# Identification among crystals that contain oxygen of a crystal with a given minimum direct gap

The aim is to identify, among 9 crystals that contain oxygen, one whose minimum direct gap equals 6.272 eV within 0.200 eV. Each candidate is calculated separately in VASP using r2SCAN+D4. The crystal structures had been relaxed with r2SCAN before these calculations were performed.

The values of the mean atomic mass, known beforehand for all candidates, are given in the table below.

```
candidate           mean atomic mass (u)
KBrO3 (R3m)                         33.4
Ca5ZnO6 (P-6m2)                     30.1
SrCu2O2 (I4_1/amd)                  49.3
Mg5ZnO6 (P-6m2)                     23.6
Li2SiO3 (Cmc2_1)                    15.0
SiO2 (rutile)                       20.0
MgZnO2 (R3m)                        30.4
AlGaCu2O4 (Imm2)                    36.0
SiO2 (I-42d)                        20.0
```

In earlier results for crystals that contain oxygen, those with a higher mean atomic mass have, for the most part, a smaller minimum direct gap. The selection of candidates takes this into account.

The search begins with AlGaCu2O4, for which the calculated minimum direct gap is 1.850 eV. This lies below the target. With its lower mean atomic mass of 15.0 u, Li2SiO3 is calculated next and gives 6.397 eV. The result is within the tolerance, and the search ends with this crystal.